The question is which of 12 films with (11-20) faces reaches a surface energy of 3.0 J/m², with a tolerance of 0.1 J/m². PBE calculations in GPAW test one candidate at a time. The table lists the mean nearest-neighbour distance for each candidate, taken from earlier calculations.

| candidate | crystal structure | film | mean nearest-neighbour distance (Å) |
|---|---|---|---|
| KYS2(11-20) | R-3m | 8.1 Å | 2.76 |
| Zr2CN(11-20) | R-3m | 9.9 Å | 2.23 |
| CoNiSi2As2(11-20) | R3m | 6.1 Å | 2.35 |
| ZrS(11-20) | WC type | 5.2 Å | 2.59 |
| AlAs(11-20) | wurtzite | 10.1 Å | 2.46 |
| Ti2NCl(11-20) | P-6m2 | 6.0 Å | 2.14 |
| Nb2BP(11-20) | P6_3/mmc | 8.4 Å | 2.29 |
| MgCdS2(11-20) | P3m1 | 6.2 Å | 2.44 |
| ScTaC2(11-20) | R-3m | 6.4 Å | 2.10 |
| In2Bi(11-20) | P6_3/mmc | 11.0 Å | 3.23 |
| ZrBeSi(11-20) | P6_3/mmc | 7.4 Å | 2.37 |
| LiNbS3(11-20) | R3c | 12.6 Å | 2.34 |

Among films with (11-20) faces, a larger mean nearest-neighbour distance mostly goes with a lower surface energy, according to earlier results. The choice of candidate follows this.

Calculated first, KYS2(11-20) gives a surface energy of 0.6 J/m².

That lies below the target. Choosing a smaller mean nearest-neighbour distance leads to ScTaC2(11-20), at 2.10 Å, which gives 3.0 J/m².

This crystal is the one that was looked for, so the search ends here.